For SiO2 (I-42d), the pressure is sought at which the minimum direct gap equals 6.86 eV, with a tolerance of 0.05 eV. The values are obtained from calculations with r2SCAN in VASP. Results can be obtained at 0, 2, 4 and 8 GPa, and at no other settings.

An initial calculation at 0 GPa yields 6.53 eV. Because the initial run employed an extreme setting and its result fell short of the target, the search can continue in one direction only. The setting 4 GPa is taken next and yields 7.09 eV. The last two runs, joined by a straight line, indicate the target at roughly 2.4 GPa. The closest setting that can be used is 2 GPa, where the result is 6.84 eV. This value lies within the tolerance, and the search concludes.